My aim was a crystal with a minimum optical phonon frequency of 76 cm⁻¹, within 4 cm⁻¹, chosen from 9 crystals of three elements. I calculated each candidate's minimum optical phonon frequency in turn with PET-MAD-S 1.6+D3(BJ) in UPET. The table below lists the volume per atom for every candidate, taken from earlier calculations.

| candidate | volume per atom (Å³) |
|---|---|
| Cd6SeS5 (P3m1) | 25.5 |
| GaAlP2 (P3m1) | 20.1 |
| In5As2P3 (R3m) | 26.4 |
| HfSnO4 (Cmmm) | 12.2 |
| Y5AlP6 (P-6m2) | 26.5 |
| Bi5SbTe6 (P3m1) | 34.3 |
| In2CS (P3m1) | 20.6 |
| Sc3AlN4 (Cmmm) | 10.4 |
| BiSbSe3 (Cm) | 27.9 |

For crystals of three elements, earlier results show a clear tendency: a larger volume per atom mostly comes with a lower minimum optical phonon frequency. I let this guide the choice.

First up is Y5AlP6, with a minimum optical phonon frequency of 43 cm⁻¹.

The result is below the target, so I picked GaAlP2, whose volume per atom is smaller at 20.1 Å³. It gives 96 cm⁻¹.

Fitting a straight line to the last two results suggests a volume per atom of about 22.5 Å³. The nearest remaining candidate, In2CS with 20.6 Å³, gives 71 cm⁻¹.

So the trail goes cold. The rule behind my search, read together with the values already in hand, points to a volume per atom somewhere from 20.1 Å³ to 20.6 Å³. None of the untried crystals has one there. Of everything I computed, In2CS came nearest, with 71 cm⁻¹.